The task is to find the biaxial strain in the (001) plane that brings the volume per atom of InCuF4 (C2/m) to 13.91 Å³. A deviation of up to 0.02 Å³ is accepted. We use PBEsol in GPAW 26.7.0. Only the settings -2.4, -1.6, -0.8 and 0 % are available for runs.

We start at 0 %. The result is 14.06 Å³.

The current result is too high. Because stretching a crystal usually gives it more volume, the search turned to -1.6 %, which gave 13.75 Å³.

A straight line through the last two runs reaches the target at about -0.77 %. The nearest available setting is -0.8 %. It gives 13.91 Å³.

The result lies within the tolerance. No further runs are needed.

The table below lists all runs in the order they were made.

```
strain (%)	volume per atom (Å³)
0	14.06
-1.6	13.75
-0.8	13.91
```